# On the choice of biaxial strain in the (001) plane that gives Zr2Hf3O10 (I4/mmm) a desired volume per atom

For Zr2Hf3O10 (I4/mmm), the aim is to find the biaxial strain in the (001) plane at which the volume per atom comes to 10.756 Å³ within 0.040 Å³. Calculations with r2SCAN, carried out in VASP, settle the matter. Only the settings -1.5, 0, +1.5 and +3 % are open to calculation, which means that the value in question has to be located within this fixed set.

Starting at +1.5 %, one obtains 11.045 Å³. It is known that stretching a crystal usually gives it more volume. With the current value too high, this fixes the side on which the search must continue, and the run with -1.5 % returned 10.514 Å³.

A linear estimate from the last two results places the target at about -0.1 %, so the next run is made at 0 %, the closest setting available, and gives 10.775 Å³. This lies within the tolerance, and the search ends here.